The question was at which thickness of a film with (10-10) faces the minimum direct gap of CdSe (wurtzite) reaches 1.70 eV, within 0.04 eV. It was answered by calculations with PBEsol in Quantum ESPRESSO. The answer has to be looked for among 3.7, 7.5, 11.2 and 14.9 Å, since runs are possible at these settings only.

At 14.9 Å, the first run gave 0.99 eV. Since the first run already used an extreme setting and its value came out too low, the search could only continue in one direction. The next run was made at 7.5 Å, which gave 1.30 eV.

This moved toward the target but not far enough, and the next run was made further on, at 3.7 Å. It gave 1.71 eV. The tolerance is met by this value, so the search was concluded.